Worked exercise: searching crystals of two elements for a given minimum direct gap

Calculations with PBE0 in the unnamed plane-wave code, one candidate at a time, are used to find which of 8 crystals of two elements has a minimum direct gap of 10.19 eV, within 0.10 eV. These calculations start from structures that had already been relaxed with PBEsol.

The mean atomic mass is already known for every candidate, as listed below.

| candidate | structure | mean atomic mass (u) |
|---|---|---|
| SnO2 | rutile | 50.24 |
| Cu2Se | Pn-3m | 68.69 |
| BaH2 | Pnma | 46.45 |
| MoO3 | P2_1/c | 35.99 |
| Cu2O | Pn-3m | 47.70 |
| MgO | P6_3/mmc | 20.15 |
| Sb2O3 | P-3m1 | 58.30 |
| MgF2 | rutile | 20.77 |

Among crystals of two elements, a higher mean atomic mass mostly goes with a smaller minimum direct gap, according to earlier results. This helps us choose the next candidate.

Starting with SnO2, we find a minimum direct gap of 3.46 eV.

The value falls short, which points to a crystal with a lower mean atomic mass. For MgF2 (mean atomic mass 20.77 u) the calculation yields 10.15 eV.

That matches the target of 10.19 eV, and the search is complete.